Which of 11 crystals of three elements has a band gap of 1.408 eV, within 0.100 eV? We calculate the band gap for one candidate at a time, with HSEsol in VASP. The crystal structures were relaxed beforehand with another method, PBEsol.

For guidance we use the mean atomic mass, which is known for all candidates:

| candidate | structure | mean atomic mass (u) |
|---|---|---|
| HfTi3O8 | I-42m | 37.51 |
| GaSbSe3 | Cc | 85.68 |
| BaMg2As2 | P-3m1 | 67.16 |
| ScHF2 | P4/mmm | 20.99 |
| BeHgS2 | P-4m2 | 68.43 |
| Na6BiAs | P-6m2 | 52.73 |
| Ga2InSb3 | P3m1 | 103.26 |
| CaTiO3 | P4mm | 27.19 |
| Cd5Te3Se2 | I-4m2 | 110.28 |
| K2PdH4 | I4/mmm | 26.95 |
| MgZnS2 | P3m1 | 38.45 |

Earlier results for crystals of three elements show that those with a higher mean atomic mass mostly have a smaller band gap. We use this to guide the choice.

The calculation for ScHF2, the first candidate, gives 4.699 eV.

The result is above the target, so we move to a higher mean atomic mass. The crystal GaSbSe3, at 85.68 u, gives 1.354 eV.

That is close enough to the target of 1.408 eV, so this crystal is the answer.